Using optB88-vdW in SIESTA 5.4.2, we calculate the formation energy of 10 crystals that contain tungsten one by one until one comes within 0.100 eV/atom of -0.468 eV/atom. The table below gives the mean atomic mass of each candidate, which is known beforehand.

```
candidate        mean atomic mass (u)
TiWO5 (I4mm)                     44.5
WMo3S8 (P-6m2)                   60.7
WMoO4 (P-6m2)                    57.3
W3Se4O5 (Amm2)                   78.9
TaIr2W (P4/mmm)                 187.3
Ta3WC4 (Pm-3m)                   96.8
TaNb2Al2W3 (C2)                 121.5
HfW3O8 (C2/m)                    71.5
ReWMoO9 (P3m1)                   50.8
W3Te2Se4 (P3m1)                 124.7
```

The choice is guided by a trend seen in earlier results for crystals that contain tungsten: the ones with a higher mean atomic mass mostly have a higher formation energy.

Our first calculation is for HfW3O8. The result is -2.490 eV/atom.

The result is below the target, so we move to a higher mean atomic mass and try TaIr2W, at 187.3 u. It gives -0.453 eV/atom.

This is close enough to the target of -0.468 eV/atom, so the search ends with this crystal after two runs.